At which strain along [001] under uniaxial stress does the volume per atom of VSnS4 (P2/m) come to 19.367 Å³ within 0.010 Å³? This was determined from a series of PBE+D3(BJ) calculations performed with VASP. Runs are available at -1.6, -0.8, 0, +0.8 and +1.6 % and at no other settings.

At -0.8 %, the calculated value is 19.423 Å³.

The current value is too high. As stretching a crystal usually gives it more volume, the appropriate next setting is -1.6 %, and this yields 19.371 Å³.

With the target of 19.367 Å³ now matched within the tolerance, the search ends after two runs.